Suppose we need the volume per atom of TaAl2Ni (I-4m2) to be 14.62 Å³, within 0.01 Å³. Calculations with PET-MAD-S 1.6 in UPET tell us which strain along [110] under uniaxial stress achieves this. Calculations are available only at the following settings: 0, +1, +2 and +3 %.

We begin at 0 % and obtain 14.44 Å³.

With the result too low, we can rely on a simple physical fact: stretching a crystal usually gives it more volume. The setting that this suggests next is +2 %, and it gives 14.62 Å³.

With that, the target is met within the tolerance, and the search ends.